## Screening crystals of four elements by volume per atom

We calculate the volume per atom of 8 crystals of four elements with MACE-MPA-0 in MACE, one candidate at a time, until one comes within 0.70 Å³ of 11.24 Å³. We already have the mean atomic mass of all candidates. Here it is:

```
candidate    structure  mean atomic mass (u)
Al2Ga2InSb5       Imm2                    92
RbYSn2O6         I-42m                    51
Ta2GeSnO8          I-4                    57
Sr2AlBiO6       P4/mmm                    51
Ga4In4As5N3       P3m1                    72
LaAlGa2O6           R3                    40
Li5VP2O9        I4/mcm                    17
MgCd2HgSe4        Pmm2                    96
```

The search draws on a trend seen in earlier results for crystals of four elements: a higher mean atomic mass mostly comes with a larger volume per atom. For Li5VP2O9, the first candidate, we get 10.38 Å³. Too low, so we pick a candidate with a higher mean atomic mass. RbYSn2O6 has 51 u and gives 13.52 Å³. The result is above the target. Next is LaAlGa2O6, whose mean atomic mass is lower at 40 u, and it comes out at 11.17 Å³. This is the crystal we were looking for, and the search ends here.